## Searching point defects in crystals that contain selenium for a given change in volume per atom

Using PET-OMat-S in UPET 0.3.1, I calculate the change in volume per atom of 11 point defects in crystals that contain selenium one by one until one comes to 0.818 %, within 0.100 %.

Earlier calculations give the distance to the site's neighbours for each candidate, as listed here.

```
candidate   crystal structure                      defect  mean distance to neighbours (Å)
ZnCd3Te3Se                R3m  Ga-doped, cell of 32 atoms                            2.716
Na2Ga2Se3                C2/m  Br-doped, cell of 28 atoms                            2.772
SnPbTeSe                  R3m   I-doped, cell of 28 atoms                            3.404
Zn5SeS4                   I-4  Ga-doped, cell of 30 atoms                            2.350
Cd4Se3S                 P-43m  Al-doped, cell of 32 atoms                            2.420
KNaSe            half-Heusler  As-doped, cell of 24 atoms                            3.220
Zn3HgSeS3                P3m1  Ga-doped, cell of 32 atoms                            2.432
MgCdSeS                   R3m  Br-doped, cell of 28 atoms                            2.891
MgZn7Se2S6               P3m1                    16.7% Sb                            2.665
GaCuSe2                 I-42d  Nb-doped, cell of 40 atoms                            2.526
MgHgSe2                   R3m                      25% As                            2.644
```

Earlier results for point defects in crystals that contain selenium show that those with a larger distance to the site's neighbours mostly have a larger change in volume per atom. I use this to choose the next candidate.

1. For As-doped KNaSe, the first candidate, I get a change in volume per atom of 1.089 %.
2. This is too high, so I take a crystal with a smaller distance to the site's neighbours next: Br-doped MgCdSeS, whose distance to the site's neighbours is 2.891 Å. It gives 2.486 %.
3. The result for Br-doped MgCdSeS moved away from the target, against the rule of thumb, so distance to the site's neighbours is not all that counts. I continue the search. Since the value is too high, I move to Nb-doped GaCuSe2, whose distance to the site's neighbours is smaller at 2.526 Å. The result is 0.805 %.

This is the crystal I was looking for, so the search ends after three runs.